Using PBE in VASP, we calculate the elastic constant C13 of 10 crystals that contain magnesium in sequence until one reaches 33 GPa within 3 GPa.

Earlier calculations give the mean nearest-neighbour distance of each candidate:

```
candidate	structure	mean nearest-neighbour distance (Å)
BaNa2MgN2O8	P-3	1.673
Mg2HgTe2Se	I-4m2	2.732
Mg2SiSnN4	I-4	1.897
MgGeN2	P3m1	1.892
BaMg4Si3	P4/mmm	2.778
MgCd2S3	P6_3mc	2.516
Mg2TeS	P4/mmm	2.808
Mg4PCl5	P-62m	2.507
Mg3Zn2CdO6	P3m1	2.010
MgCo2O3	P3m1	1.973
```

For crystals that contain magnesium, a lower elastic constant C13 has mostly been found together with a larger mean nearest-neighbour distance, and the selection relies on this.

The search begins with MgCo2O3. Its calculated elastic constant C13 is 92 GPa.

The value is too high. Next comes Mg2HgTe2Se, with a larger mean nearest-neighbour distance of 2.732 Å, giving 32 GPa.

This is the crystal sought, and the search ends after two runs.